# Choice of strain along [0001] under uniaxial stress for a target mean nearest-neighbour distance in MnSnSe3 (R3)

Task: find the strain along [0001] under uniaxial stress that brings the mean nearest-neighbour distance of MnSnSe3 (R3) to 2.6747 Å (tolerance 0.0006 Å). Method: MACE-MPA-0, program: MACE 0.3.16. Runs can be carried out at -2, -1, 0, +1 and +2 % and at no other setting.

First run: 0 %, result 2.6666 Å. With the value too low, the next setting is chosen on the side indicated by physics: stretching a crystal usually moves its atoms apart. This gives +1 %, with the result 2.6730 Å. Since the last step fell short, +2 % is tried next. The result is 2.6758 Å. The search ends without a match. The neighbouring settings +1 % and +2 % give results on either side of 2.6747 Å, and both lie outside the tolerance. The nearer of the two is +2 % (2.6758 Å). Linear interpolation places the target at about +1.6 %.